We calculate the volume per atom of FePt (P4/mmm) with PBE in CP2K at several values of the biaxial strain in the (001) plane, and stop when it reaches 13.871 Å³ within 0.020 Å³. We restrict the search to -1.6, -0.8, 0, +0.8 and +1.6 %, since the setup allows runs at these settings only.

The first result is 14.332 Å³, at +1.6 %. The current value is too high, and stretching a crystal usually gives it more volume. The next run therefore uses 0 % and returns 14.117 Å³. A linear estimate from the last two runs puts the target near -1.83 %. We run the nearest available setting, -1.6 %, and get 13.880 Å³. This lies within the tolerance, and the search closes after three runs.